Finding the biaxial strain in the (10-10) plane that gives AlAs (wurtzite) a chosen band gap

This search uses AM05 in SIESTA 5.4.2 to find the biaxial strain in the (10-10) plane at which AlAs (wurtzite) reaches a band gap of 1.530 eV within 0.020 eV. Keep in mind that the search is limited to the settings -3, -2, -1 and 0 %, because runs can only be carried out at these.

Our first calculation is at 0 %. The result is 1.781 eV. With the starting setting at one extreme and its result too high, the remaining options all lay in one direction. Following that direction, -1 % was run next and gave 1.690 eV. A straight line through the last two runs reaches the target at about -2.8 %. The nearest available setting is -3 %, which gives 1.392 eV. Drawing a straight line through the last two results, we expect the target near -2.1 %. We take the closest setting we can, -2 %, and get 1.543 eV. That is close enough to the target of 1.530 eV, and no further runs were needed. In total the search took four runs.

To see the runs side by side, the table below gives each of them in the order it was carried out.

```
strain (%)  band gap (eV)
0                   1.781
-1                  1.690
-3                  1.392
-2                  1.543
```